The aim is to find the pressure at which the minimum direct gap of SnSiO4 (Pmmm) reaches 1.92 eV, within 0.09 eV. Calculations with PBE+D3(BJ) in SIESTA are used to answer this. For the relaxation of the structures, which was done first, PBE was used. Runs can be carried out at 0, 5, 10 and 20 GPa, and at no other settings.

The first run, at 0 GPa, gives 1.25 eV. Because the opening run at the extreme end of the range already produced a value below the target, the search could move in one direction only. At 5 GPa the result was 1.51 eV.

Drawing a straight line through the two most recent results puts the target near 12.9 GPa. The closest setting that can be used, 10 GPa, yields 1.75 eV. The direction of the last step was correct, but the target was not reached. Continuing to 20 GPa gives 2.20 eV. The target 1.92 eV falls between the results for 10 GPa and 20 GPa, which are adjacent settings. Both miss the tolerance. Closest: 10 GPa, at 1.75 eV. A straight line between the two results crosses the target near 13.8 GPa.